The task: find the share of Rh replaced by Au at which MgRh (CsCl type) has a mean nearest-neighbour distance of 2.8174 Å, within 0.0070 Å. We use PET-OMAD-S in UPET 0.3.1 for each run. Pick from 0, 25, 50, 75 and 100 %. Those are the only settings we can run.

First run: at 25 %, we get 2.6962 Å. The result is too low. To see which way to go, we need a second run. At 75 % we get 2.7743 Å. Right direction, not far enough. We continue to 100 % and get 2.8182 Å. Good, that is within the tolerance. No more runs are needed.